The task is to find the biaxial strain in the (001) plane at which the density of NbO (Pm-3m) reaches 6.895 g/cm³, within 0.020 g/cm³. We answer this with PBE calculations in VASP 6.6.1. The available settings are -2, -1, 0, +1 and +2 %. Nothing in between can be computed.

At 0 %, our first calculation gives 7.009 g/cm³. The result so far is too high. Since stretching a crystal usually lowers its density, the next run uses +2 %, which gives 6.789 g/cm³.

A linear estimate from the last two runs points to about +1.0 %. We take +1 %, the closest available setting, and get 6.897 g/cm³. This value is close enough to the target, and we stop after three runs.